Calculations with LDA in GPAW 26.7.0 were performed for one candidate at a time, to identify which of 10 crystals that contain titanium has a formation energy of −2.18 eV/atom within 0.10 eV/atom. The mean nearest-neighbour distance of each candidate, taken from earlier calculations, is listed below.

\begin{tabular}{lrr}
\hline
candidate & structure & mean nearest-neighbour distance (Å) \\
\hline
TiO & C2/m & 2.004 \\
Ti2Cr2SiC3 & P3m1 & 2.087 \\
Ba2ZrTiO6 & P4/mmm & 2.158 \\
TiNbW2Si4 & Pmm2 & 2.552 \\
TiGeO4 & Immm & 1.811 \\
TiCu2Pt & Heusler & 2.558 \\
TiTaW2Si4 & Pmm2 & 2.546 \\
TiNbSiGe & Pm & 2.510 \\
ZrTiO4 & Cmmm & 1.969 \\
Ti3InC & Pm-3m & 2.252 \\
\hline
\end{tabular}

The choice of candidates relied on earlier results for crystals that contain titanium, in which the formation energy is mostly higher where the mean nearest-neighbour distance is larger.

The calculation for TiTaW2Si4, taken first, yields −0.29 eV/atom. Too high. Moving to a smaller mean nearest-neighbour distance, the next candidate is Ba2ZrTiO6 (2.158 Å), which yields −3.57 eV/atom. A straight line through the last two results puts the target at a mean nearest-neighbour distance of about 2.322 Å. Of the remaining candidates, Ti3InC (2.252 Å) comes nearest and gives −0.65 eV/atom. The search was stopped after three runs. According to the results so far and the rule used to select candidates, the sought crystal should have a mean nearest-neighbour distance in the range 2.158 Å to 2.252 Å. No untried candidate lies in this range, and the closest value obtained was −3.57 eV/atom, for Ba2ZrTiO6.